Calculations with PBEsol in the unnamed code are used to find the pressure at which the change in volume per atom of CeTl3F6 (Fm-3m) comes to -5.4 %, allowing a deviation of 0.2 %. It should be understood that results can be obtained solely at 0.5, 1, 1.5 and 2 GPa.

At 0.5 GPa, the starting point, the result is -1.5 %. A value that is too high at the extreme setting used first confines the search to one side. Accordingly, the next run is made at 1 GPa and gives -2.9 %.

Drawing a straight line through the two most recent results, one expects the target at roughly 1.89 GPa. At 2 GPa, the nearest setting to this, the value is -5.3 %. This result agrees with the target of -5.4 % within the tolerance, and the search ends after three runs.